This page follows a search among 13 crystals that contain niobium for a formation energy of -1.05 eV/atom, within 0.03 eV/atom. Each candidate gets its own PBE+D3(BJ) calculation in VASP.

Earlier calculations give the mean nearest-neighbour distance for every candidate, as the following table shows.

```
candidate,structure,mean nearest-neighbour distance (Å)
NbW3Se6S2,Pm,2.5007
NbW3Te5Se3,Pm,2.6425
NbWTe2S2,R3m,2.5462
NbPtS4,C2/m,2.4254
NbW2S6,Cm,2.4110
KNbCl6,F-43m,2.5040
NbSbBr,R3m,2.7439
Nb3ReS8,R3m,2.4153
NbTeSe,P-6m2,2.6941
YNbTe2Se2,P-6m2,2.8105
NbWS4,Pm,2.4245
Nb2TeS3,Imm2,2.5108
NbWSe4,Cm,2.5464
```

Earlier results for crystals that contain niobium show that those with a larger mean nearest-neighbour distance mostly have a higher formation energy. We use this to guide the choice.

Our first calculation, for NbPtS4, yields -0.64 eV/atom.

We need a lower result, so we take Nb3ReS8, with a smaller mean nearest-neighbour distance of 2.4153 Å. The calculation gives -1.11 eV/atom.

We need a higher result, so we take NbWS4, with a larger mean nearest-neighbour distance of 2.4245 Å. The calculation gives -1.06 eV/atom.

The search therefore ends with this crystal as the one we are looking for.